Choice of biaxial strain in the (0001) plane for a set band gap of Sc3InO6 (R3)

The question is at which biaxial strain in the (0001) plane the band gap of Sc3InO6 (R3) reaches 3.989 eV, within 0.030 eV. Calculations with PBEsol in SIESTA answer it. The permitted settings are -2, -1, 0, +1 and +2 %. Runs at other settings are not possible.

Starting at 0 % gives a value of 3.749 eV. The value is too low. One run gives no direction. The second run, at +1 %, yields 3.596 eV. A straight line through the two latest points reaches the target at roughly -1.6 %. The setting -2 % comes closest. The run there gives 3.983 eV. The result matches the target of 3.989 eV within the tolerance. The search stops after three runs.

The runs are summarized below. The rows follow the sequence of calculations.

```
strain (%)  band gap (eV)
0                   3.749
1                   3.596
-2                  3.983
```